# Screening crystals of space group I-4m2 that contain arsenic for a specified maximum zone-centre phonon frequency without LO shift

The question in this section is which of 13 crystals of space group I-4m2 that contain arsenic has a maximum zone-centre phonon frequency without LO shift of 331.4 cm⁻¹, to within 10.0 cm⁻¹. The maximum zone-centre phonon frequency without LO shift was calculated one candidate at a time with PET-MAD-S 1.6 in UPET.

For each candidate, the known mean atomic mass is shown in the table below.

```
candidate,mean atomic mass (u)
MgCuAsCl,49.56
Al2BAs2P,40.93
In3Sb2As,110.48
Al2GaAsP2,43.43
Al2GaSb2As,73.69
AlIn2SbAs2,88.04
InB2Sb2As,75.81
AlGa2BiAs2,87.54
RbCd2AsS,83.45
Ga3Sb2As,87.94
Al3Sb2As,66.56
GaIn2As2N,77.20
RbMg2AsS,48.21
```

Among crystals of space group I-4m2 that contain arsenic, previous results show that the maximum zone-centre phonon frequency without LO shift is mostly lower where the mean atomic mass is higher, so the choice was guided by the mean atomic mass. The first candidate is Al3Sb2As, and its maximum zone-centre phonon frequency without LO shift comes out as 350.4 cm⁻¹. The value is above the target, so the next candidate has a higher mean atomic mass. This is Al2GaSb2As (73.69 u), which gives 349.5 cm⁻¹. As this is too high, a crystal with a higher mean atomic mass was needed, and InB2Sb2As, at 75.81 u, gives 645.9 cm⁻¹. For InB2Sb2As the value went the wrong way, which shows that the mean atomic mass does not decide everything. The search carries on from here. Since the result is too high, I moved to In3Sb2As, whose mean atomic mass is higher at 110.48 u, and this gives 195.6 cm⁻¹. The value is below the target, so the next candidate has a lower mean atomic mass. This is AlGa2BiAs2 (87.54 u), which gives 353.7 cm⁻¹. Based on a straight line through the last two results, the mean atomic mass needed is about 90.78 u. The closest remaining candidate is AlIn2SbAs2 (88.04 u), giving 337.8 cm⁻¹. This is close enough to 331.4 cm⁻¹ to meet the tolerance, so this crystal is the one that was wanted.